This search looked for the biaxial strain in the (001) plane that gave SiGe2SnO8 (P2/m) a mean nearest-neighbour distance of 1.870 Å, within 0.001 Å. The mean nearest-neighbour distance was calculated with PBEsol, using Quantum ESPRESSO. Because runs were possible at -1, -0.5, 0, +0.5 and +1 % only, the search was restricted to this set of settings.

At +0.5 %, the first calculation gave 1.867 Å.

At this point the value was too low. From physics, stretching a crystal usually moves its atoms apart. Following this, +1 % was run next and gave 1.869 Å.

The result was within the tolerance, and the search ended here after two runs.